**The biaxial strain in the (110) plane at which GeO2 (Fd-3m) has the wanted mean nearest-neighbour distance**

I looked for the biaxial strain in the (110) plane at which the mean nearest-neighbour distance of GeO2 (Fd-3m) hits 1.7193 Å (tolerance 0.0010 Å), using rigid-ion Morse in LAMMPS. Runs are only available at -2, -1, 0, +1 and +2 %.

First run at +2 %, result 1.7279 Å. So far the result is too high. Because stretching a crystal usually moves its atoms apart, the setting moves to 0 %, which gives 1.7175 Å. The target lies between the results at 0 % and +2 %, so next is +1 %: 1.7224 Å. There is no setting that hits 1.7193 Å. It falls between the results of the adjacent settings 0 % and +1 %, both outside the tolerance. Closest: 0 %, with 1.7175 Å. By linear interpolation the target corresponds to about +0.4 %.